This search goes through 10 crystals of space group C2/m one at a time, calculating the band gap with PBEsol in SIESTA, until one reaches 3.888 eV within 0.200 eV. The table below gives the mean nearest-neighbour distance of every candidate, taken from earlier calculations.

| candidate | mean nearest-neighbour distance (Å) |
|---|---|
| CaZrAl8 | 2.7340 |
| Li2HfO3 | 1.9861 |
| TaNbO5 | 1.9291 |
| SiO2 | 1.7818 |
| Y2Si2O7 | 1.7486 |
| Al3Cu3Ag2 | 2.5499 |
| La4SiO8 | 2.1303 |
| ZrTiH4 | 1.9317 |
| Hf2SiN3 | 2.0535 |
| Sc2Ge2O7 | 1.8261 |

Earlier results for crystals of space group C2/m show that those with a larger mean nearest-neighbour distance mostly have a smaller band gap, which guides the choice here.

We begin with TaNbO5. Its band gap is calculated as 1.648 eV. That is too low, so a crystal with a smaller mean nearest-neighbour distance is next: Y2Si2O7, whose mean nearest-neighbour distance is 1.7486 Å. It gives 4.827 eV. On a straight line through the last two results, the target would lie at a mean nearest-neighbour distance of roughly 1.8019 Å. Among the remaining candidates SiO2 comes closest, with 1.7818 Å. It gives 5.508 eV. SiO2 went the wrong way, contrary to the rule of thumb. Clearly mean nearest-neighbour distance does not settle the matter on its own, and we carry on. Since that is too high, Sc2Ge2O7 is run next for its larger mean nearest-neighbour distance (1.8261 Å). It gives 3.999 eV. This is the crystal we were looking for, so the search stops here.